The target is a lattice parameter a of 3.483 Å for CoSe (NiAs type), within 0.003 Å, and the setting to find is the pressure. The runs used r2SCAN in GPAW. The available settings for runs are 0, 2, 4 and 8 GPa, and no others.

Run one, at 0 GPa: 3.535 Å. The value so far is too high. Since pressure usually shortens the lattice parameters, the next run was 2 GPa, which gave 3.520 Å. A straight line through the last two runs reaches the target at about 6.9 GPa. The nearest available setting is 8 GPa, which gives 3.481 Å. This meets the target of 3.483 Å within the tolerance, and the search stops after three runs.

Below is each run mentioned so far, in the sequence in which it was carried out.

```
pressure (GPa),a (Å)
0,3.535
2,3.520
8,3.481
```